**Adjusting pressure to reach a chosen effective hole mass for CaZr2PbO6 (Amm2)**

Aim: find the pressure at which CaZr2PbO6 (Amm2) has an effective hole mass of 0.49 mₑ, within 0.01 mₑ. The runs use PBEsol in SIESTA. Only 0, 4, 8 and 16 GPa are on offer as run settings.

The first run, at 0 GPa, gives 0.60 mₑ. Value too high on the first run, at the limit of the range. With only one side left to try, 8 GPa is the obvious next step. It returns 0.53 mₑ. Drawing a straight line through the last two points puts the target near 12.6 GPa. We run the nearest available setting, 16 GPa, and get 0.49 mₑ. That is near enough to 0.49 mₑ. Search finished after three runs.

The runs above are tabulated here in the sequence they were done.

| pressure (GPa) | hole mass (mₑ) |
|---|---|
| 0 | 0.60 |
| 8 | 0.53 |
| 16 | 0.49 |